Calculations with PBEsol, carried out in the unnamed code, are used to find the biaxial strain in the (10-10) plane at which AlCuO2 (P6_3/mmc) has a band gap of 1.860 eV, to within 0.020 eV. At settings other than -0.8, 0, +0.8 and +1.6 %, no runs could be done.

The calculation at 0 % serves as a starting point and gives 1.967 eV.

The value lies above the target. To establish the direction of change, a further run is made at +1.6 %, which yields 1.754 eV.

A linear estimate from the last two results places the target near +0.80 %. The run is made at +0.8 %, the closest available setting, and yields 1.860 eV.

With this value the tolerance is met, and the search is complete.